Screening crystals that contain copper by formation energy

We have 11 crystals that contain copper and want the one whose formation energy is -0.2640 eV/atom, give or take 0.0600 eV/atom. Using MACE-MPA-0 in MACE 0.3.16, we compute the formation energy candidate by candidate. Here is the mean nearest-neighbour distance for each candidate, taken from earlier calculations.

```
candidate             mean nearest-neighbour distance (Å)
Li4Cu4As3P (Amm2)                                  2.4783
Al6Co2NiCuPt2 (Pmm2)                               2.5075
ScInCu2O4 (P-3m1)                                  1.9332
Cu2Mo (P6/mmm)                                     2.4678
ScCu2 (I4/mmm)                                     2.6891
Mg2CdCu3O6 (Cm)                                    1.9874
Al2CuPt2Ir (P-4m2)                                 2.5489
ScCu2PS2 (I4/mmm)                                  2.4167
Co3Cu3Sb2 (P-4m2)                                  2.6646
InCu7O4 (C2/m)                                     1.9015
CuSO4 (F-43m)                                      1.5528
```

For crystals that contain copper, earlier results suggest a simple rule: a larger mean nearest-neighbour distance mostly means a higher formation energy. We follow it here.

Our first calculation, for Co3Cu3Sb2, gives 0.1300 eV/atom.

Too high, so we move to a smaller mean nearest-neighbour distance and try ScCu2PS2 (2.4167 Å), which gives -0.5138 eV/atom.

Drawing a straight line through the two latest results, we expect the target near a mean nearest-neighbour distance of 2.5129 Å. We take Al6Co2NiCuPt2 (2.5075 Å) and get -0.6486 eV/atom.

For Al6Co2NiCuPt2, the value went the wrong way despite the rule of thumb. Clearly the mean nearest-neighbour distance does not decide everything, and the search continues. Since the result is below the target, we pick Al2CuPt2Ir, with a larger mean nearest-neighbour distance of 2.5489 Å. Result: -0.2889 eV/atom.

This crystal meets the target, and we stop after four runs.